### Finding one of the films that contain titanium with the wanted work function

We set out to find which of 12 films that contain titanium has a work function of 3.61 eV, within 0.04 eV, calculating the work function with r2SCAN in VASP 6.6.1 for one candidate at a time.

Earlier calculations have already given the mean nearest-neighbour distance for every candidate, and these values are collected in the following table.

```
candidate,crystal structure,film,mean nearest-neighbour distance (Å)
TiAlRu2(110),P4/mmm,4.3 Å,2.53
TiSe(11-20),–,"8 Å, Se at the surface",2.50
ZrTiSi2Ge2(100),C2,8.7 Å,2.57
Ti3CN2(100),C2/m,13.5 Å,2.06
Ti2WMoC4(010),C2/m,6.1 Å,2.05
HfTiS4(010),Cmmm,4.2 Å,2.43
TiTaSi4(100),C2/m,6.8 Å,2.56
HfTi3N2(010),Amm2,6.9 Å,2.06
Ti3Sn(0001),P6_3/mmc,9.4 Å,2.81
TiTa2Si3Ge3(001),C2,13.3 Å,2.59
HfTi2CN2(010),Imm2,6.5 Å,2.11
Zr2Ti2C3N(11-20),R-3m,4.7 Å,2.15
```

Earlier results for films that contain titanium show that those with a larger mean nearest-neighbour distance mostly also have a larger work function, and this was used to guide the choice of candidates.

The first candidate was Ti3CN2(100), whose work function came out as 3.52 eV. The result was too low. We therefore chose a candidate with a larger mean nearest-neighbour distance, HfTi2CN2(010) with 2.11 Å, and obtained 2.92 eV. Against our expectation, HfTi2CN2(010) took us further from the target, which shows that the mean nearest-neighbour distance is not the only factor involved. The search went on nonetheless. Since the value lay below the target, the next candidate was HfTiS4(010), which has a larger mean nearest-neighbour distance of 2.43 Å, and its calculation returned 6.09 eV. Drawing a straight line through the two most recent results points to a mean nearest-neighbour distance of roughly 2.18 Å. Among the candidates left, Zr2Ti2C3N(11-20) lies closest, at 2.15 Å, and its calculation returned 3.57 eV. With this result the sought crystal had been found, and no further candidates were examined.